The effective hole mass of crystals that contain lead and the search for a target value

We want to find which of 11 crystals that contain lead has an effective hole mass of 1.188 mₑ, within 0.040 mₑ. We calculate the effective hole mass for one candidate at a time with GLLB-SC in GPAW. The crystal structures come from an earlier relaxation with PBE.

From earlier calculations, I already know the band gap of every candidate:

| candidate | structure | band gap (eV) |
|---|---|---|
| PbBr2 | rutile | 4.419 |
| Mg3Sn2PbSe6 | C2/m | 1.176 |
| Li2TiPbO4 | I-4m2 | 1.268 |
| GePbI4 | C2/m | 2.189 |
| Cd3PbSe2S2 | Pm | 1.607 |
| MgPb2SeS2 | Imm2 | 1.525 |
| CdPbSeS | P3m1 | 2.078 |
| Mg3SnPb2Se6 | C2/m | 1.353 |
| Cd2PbSe2S | P-3m1 | 0.701 |
| PbCl2 | rutile | 5.274 |
| SnPbTeS | R3m | 0.654 |

Among crystals that contain lead, a larger band gap mostly goes with a larger effective hole mass, according to earlier results. This guides which candidate I pick next.

The first candidate is Mg3Sn2PbSe6, and its effective hole mass is 0.300 mₑ. Because the result is too low, we move to a larger band gap and choose PbBr2 (4.419 eV). Its result is 1.183 mₑ. That is close enough to 1.188 mₑ, and the search ends with this crystal.